Which biaxial strain in the (010) plane gives the target mean nearest-neighbour distance in HfTi5N6 (C2/m)

The question is what biaxial strain in the (010) plane brings the mean nearest-neighbour distance of HfTi5N6 (C2/m) to 2.0670 Å, give or take 0.0020 Å. It is settled by GFN1-xTB calculations in tblite. Calculations are limited to -0.8, 0, +0.8 and +1.6 %.

A first run is made at 0 %. It gives 2.0545 Å. The value so far is too low. Since stretching a crystal usually moves its atoms apart, the next setting is +1.6 %, on the side this points to. It gives 2.0779 Å. The last two runs, joined by a straight line, point to about +0.85 %. The run is made at +0.8 %, the nearest setting, and gives 2.0664 Å. The result is within the tolerance. The search is complete after three runs.